Problem: find one of 9 crystals of space group Cc with a band gap of 1.525 eV, allowing 0.100 eV. Calculations use PBE in CP2K, one candidate at a time. These calculations start from structures relaxed with PBEsol. Each candidate's mean atomic mass, known in advance, is given below.

| candidate | mean atomic mass (u) |
|---|---|
| YAlGaN3 | 37.94 |
| ZnSiS3 | 37.93 |
| SiGeSb2O | 72.05 |
| GaAlAs2 | 61.64 |
| TiSiN2O | 23.99 |
| ZrSiN2O | 32.66 |
| HfGe2N4 | 54.25 |
| HfSiN2O | 50.12 |
| TaNbB2 | 73.87 |

For crystals of space group Cc, earlier results indicate that the band gap is mostly smaller where the mean atomic mass is higher. The choice of candidates follows this trend.

Start with SiGeSb2O. The result is 0.000 eV.

The result is below target, so a lower mean atomic mass is called for. HfGe2N4 has 54.25 u and comes out at 1.496 eV.

This is the required crystal. The search took two runs.